The aim is to find the biaxial strain in the (110) plane at which the band gap of GaN (zinc blende) reaches 2.59 eV, to within 0.03 eV. This is answered with HSE06@PBE calculations in GPAW. Prior to these calculations, all structures had been relaxed using PBEsol. The set of permitted settings is limited to -2.4, -1.2, 0, +1.2 and +2.4 %, and any run must use one of these.

The first run, at 0 %, gives 3.03 eV. That is too high, but which way to go is not yet known from one run. A trial at +2.4 % gives 2.57 eV.

This falls within tolerance, so the search is complete after two runs. If the runs are interpolated, 2.59 eV itself would be reached at about +2.30 %.